The question: at which biaxial strain in the (001) plane does the volume per atom of K3TeF (Pm-3m) reach 27.967 Å³, within 0.100 Å³? We answer it with PBEsol calculations in VASP 6.6.1. The available settings are -2.4, -1.2, 0, +1.2 and +2.4 %. No other values can be run.

The search begins at 0 %, where the value is 28.480 Å³. The value so far is too high. Since stretching a crystal usually gives it more volume, the next setting is -1.2 %. It gives 27.963 Å³. The result lies within the tolerance, so the search is over.